We want to find the strain along [110] under uniaxial stress at which the uniaxial stress of B2AsN (P-4m2) reaches −9.775 GPa, within 1.000 GPa. To answer this, we run GFN1-xTB calculations in tblite. For this question, results are available only for -3, -1.5, +1.5 and +3 %.

We start with +3 % and obtain 9.905 GPa. We know that more stretching needs more tensile stress. With the current value too high, this points to +1.5 % as the next setting, and the run there gives 4.955 GPa. A straight line through the last two runs reaches the target at about −3.0 %. The nearest setting available is −3 %, which gives −9.867 GPa. Since this falls within the tolerance, the search ends after three runs.

The following table gathers every run discussed so far, listed in the order in which they were performed.

```
strain (%)  uniaxial stress (GPa)
3                           9.905
1.5                         4.955
−3                         −9.867
```